### Worked example: a target Young's modulus among crystals with the cubic perovskite structure that contain oxygen

Exercise: which of 11 crystals with the cubic perovskite structure that contain oxygen has a Young's modulus of 189.5 GPa, within 5.0 GPa? The Young's modulus is calculated with PBE in Quantum ESPRESSO, one candidate at a time. From earlier calculations, the candidates have the following values of formation energy.

| candidate | formation energy (eV/atom) |
|---|---|
| KTaO3 | −2.66 |
| BaRuO3 | −1.73 |
| SrTaO3 | −2.85 |
| KNbO3 | −2.52 |
| YAlO3 | −3.17 |
| BaTaO3 | −2.86 |
| LaGaO3 | −2.58 |
| GeSnO3 | −0.92 |
| PbTiO3 | −2.27 |
| LaAlO3 | −3.27 |
| CaTaO3 | −2.76 |

Earlier results for crystals with the cubic perovskite structure that contain oxygen show that a higher formation energy mostly goes with a lower Young's modulus. This guides the choice.

First, SrTaO3. Its Young's modulus comes out as 211.1 GPa. Too high, so the next pick has a higher formation energy: LaGaO3, −2.58 eV/atom, giving 254.7 GPa. LaGaO3 goes the wrong way, contrary to the rule of thumb. So formation energy is not the whole story. We go on. To bring the value down, we choose a higher formation energy. BaRuO3 has −1.73 eV/atom and gives 211.3 GPa. Since the value is too high, GeSnO3 follows, its formation energy being higher at −0.92 eV/atom. It yields 188.3 GPa. The search ends here: this crystal is the one sought, after four runs.